Determination of the pressure that sets the density of RbBr (rock salt)

At which pressure does the density of RbBr (rock salt) come to 4.0 g/cm³, to within 0.1 g/cm³? Calculations with PET-OMAD-S in UPET are used to find out. Runs are limited to 0, 1.5, 3 and 4.5 GPa.

The first run, at 1.5 GPa, gives 3.7 g/cm³. Given that the present value is too low and that pressure raises the density, the appropriate next setting is 4.5 GPa. It gives 4.2 g/cm³. The linear estimate is 3.3 GPa. The next run is therefore at 3 GPa, and it gives 4.0 g/cm³. This meets the target of 4.0 g/cm³ within the tolerance, and the search stops here.